The task is to find, among 12 films that contain platinum, one with an electron affinity of 3.923 eV within 0.050 eV. Candidates are calculated one after another using PBEsol in Quantum ESPRESSO. The table below lists the mean nearest-neighbour distance of every candidate, taken from earlier calculations.

| candidate | crystal structure | film | mean nearest-neighbour distance (Å) |
|---|---|---|---|
| PtP2(001) | Pa-3 | 5.7 Å | 2.21 |
| K4NiPt(11-20) | R-3m | 5.3 Å | 3.10 |
| NiPtTe2(11-20) | R3m | 3.9 Å | 2.49 |
| PtGeSe(100) | Pca2_1 | 6.0 Å | 2.40 |
| PdPtTe2(11-20) | R3m | 4.0 Å | 2.55 |
| CoPtSeO(11-20) | R3m | 6.1 Å | 1.97 |
| HfPtGe(110) | half-Heusler | 10.8 Å | 2.58 |
| V2Pt2SiPb(110) | – | 8 Å, Pb at the surface | 2.47 |
| ZrPtGe(110) | half-Heusler | 8.7 Å | 2.57 |
| PtSnS4(110) | Imma | 10.2 Å | 2.37 |
| Ti2NiPtGe2(11-20) | R3m | 8.1 Å | 2.39 |
| ZrPtSi(110) | half-Heusler | 10.7 Å | 2.55 |

Previous work on films that contain platinum shows that a larger mean nearest-neighbour distance mostly comes with a smaller electron affinity, which gives us a sensible order in which to try the candidates.

We start with PtP2(001). Its electron affinity is calculated to be 4.934 eV.

Since the value is too high, we try NiPtTe2(11-20), whose mean nearest-neighbour distance is larger at 2.49 Å. The result is 4.814 eV.

Too high. A larger mean nearest-neighbour distance should help, so ZrPtGe(110) is next, with a mean nearest-neighbour distance of 2.57 Å. It gives 3.953 eV.

This crystal meets the requirement, so no further candidates need to be checked.